Which of 13 crystals of four elements has a band gap of 1.4 eV, within 0.1 eV? Each candidate is calculated in turn. The calculations use PBE+U in GPAW 26.7.0. All structures had first been relaxed with PBEsol.

Each candidate's mean atomic mass is given in the following table.

\begin{tabular}{lr}
\hline
candidate & mean atomic mass (u) \\
\hline
Na2AlCoO4 (C2/m) & 24.49 \\
LaFeAsO (P4/nmm) & 71.42 \\
YCuTeO (Pmm2) & 74.01 \\
SrCuTeO (Cmcm) & 73.69 \\
BaCaCr2O6 (P4/mmm) & 37.74 \\
GaCuW2O8 (P2) & 52.41 \\
AlCuW2O8 (C2/c) & 48.85 \\
AlInCu2O4 (P2/m) & 41.61 \\
Sr2ScVO6 (I4/m) & 36.71 \\
KNa2TlF6 (Fm-3m) & 40.34 \\
BaZrCo2O6 (P4/mmm) & 44.24 \\
GaCuSn2O6 (R3) & 46.67 \\
Rb2KCrF6 (Fm-3m) & 37.60 \\
\hline
\end{tabular}

Earlier results for crystals of four elements show a trend. Those with a higher mean atomic mass mostly have a smaller band gap. This guides the choice. The rule applies only to crystals of four elements.

The search starts with SrCuTeO. The result is 0.0 eV. That is too low. The next candidate has a lower mean atomic mass. It is GaCuW2O8, with a mean atomic mass of 52.41 u. It gives 0.9 eV. Linear estimate: the target lies at a mean atomic mass of about 40.59 u. Among those left, KNa2TlF6 is closest, with 40.34 u. It gives 3.5 eV. A linear estimate from the last two results points to a mean atomic mass near 50.09 u. The closest candidate left is AlCuW2O8, with 48.85 u. Its result is 1.3 eV. This is the crystal sought. The search is complete.